Among 10 sheets that contain phosphorus, we look for one with an energy above the bulk of 0.45 J/m² within 0.01 J/m². SevenNet-0+D3(BJ) calculations in SevenNet handle one candidate after the other. Earlier calculations give the layer spacing of each candidate, listed below.

```
candidate        form  layer spacing (Å)
ZnCdP2S6     2 layers             6.4271
Cd2PCl       2 layers             7.0874
NbInP2Br2    2 layers             6.0857
Si3Ge3As2P4  2 layers             6.7081
Cu2WP2Cl2    2 layers             5.3180
Zn2PI        3 layers             7.2436
CdPSe3       2 layers             6.4146
Al2PCl       2 layers            10.8346
CuSbPCl      3 layers             7.1240
AsPO4        2 layers             4.0325
```

For sheets that contain phosphorus, earlier results link a larger layer spacing to a lower energy above the bulk in most cases, and the choice of the next candidate follows this trend.

Zn2PI comes first and gives an energy above the bulk of 0.30 J/m². That is too low, so the next candidate has a smaller layer spacing: NbInP2Br2, at 6.0857 Å. It gives 0.30 J/m². Too low, so we choose Cu2WP2Cl2, whose layer spacing is smaller at 5.3180 Å. Its result is 0.45 J/m². This is the crystal the search looks for, so the search stops.